I sought, among 10 crystals that contain tungsten, a crystal with a Young's modulus of 228 GPa within 10 GPa. The Young's modulus was computed with PET-MAD-S 1.6 in UPET 0.3.1, one candidate at a time.

Earlier calculations provide the volume per atom of every candidate, and I collect them here.

```
candidate,volume per atom (Å³)
WSiC2 (Pm),11.55
W2MoSi6 (C2/m),13.32
SrW2O6 (C2/m),13.98
ZrWMo2N4 (P2/m),10.57
WMoN2 (C2/m),9.99
TaW3 (Ama2),16.66
Ru11W (R32),13.70
NbW2MoSi6Ge2 (Pm),14.00
TaVW2 (Pmmm),15.84
WMoSe6 (P4/mmm),29.29
```

My choice is guided by earlier results for crystals that contain tungsten, in which those with a larger volume per atom mostly show a lower Young's modulus.

1. The search starts with ZrWMo2N4. Its Young's modulus is 434 GPa.
2. Too high. The next choice is therefore TaVW2, with a larger volume per atom of 15.84 Å³. Its result is 215 GPa.
3. This is too low, so I turned to a crystal with a smaller volume per atom: NbW2MoSi6Ge2, whose volume per atom is 14.00 Å³. It gives 363 GPa.

In all, I made three runs in this search. On the evidence of those runs and of the rule by which candidates were chosen, the crystal I was seeking should have a volume per atom between 14.00 Å³ and 15.84 Å³, but no candidate left untried lies in that interval. The closest value among my results was 215 GPa, obtained for TaVW2.